In this search, the setting that changes is the biaxial strain in the (0001) plane, and the goal is a strain normal to the plane of 0.304 % for Si3Ge3N8 (P-6), within 0.060 %. All runs use PBE in VASP 6.6.1. It helps to keep in mind that the calculations cover just -1.5, -0.75, +0.75 and +1.5 %, and nothing beyond these settings.

The first run, at −1.5 %, gives 0.653 %. With the current result too high, physics offers a clear hint: a crystal that is stretched in a plane usually gets thinner across it. Following that hint, the search moves to +0.75 %, which gives −0.292 %. The last two points, joined by a straight line, suggest about −0.67 %. So the next run is at −0.75 %, the nearest setting, with a result of 0.315 %. The value now falls within the accepted range around the target, so the search is complete after three runs.